The task: find the strain along [1-100] under uniaxial stress at which AlIn3As2P2 (R3m) has a transverse strain of -0.17 %, to within 0.04 %. We compute with PBE in VASP 6.6.1. The set of possible settings consists of -1.5, -0.75, +0.75 and +1.5 % and nothing in between.

We start at -0.75 % and obtain 0.20 %. The current result is too high. We use the fact that a crystal that is stretched in one direction usually shrinks across it and choose +0.75 % as the next setting. This run gives -0.19 %. The result meets the target -0.17 % within the tolerance, and we stop here after two runs. Interpolation between the runs puts exactly -0.17 % at about +0.673 %.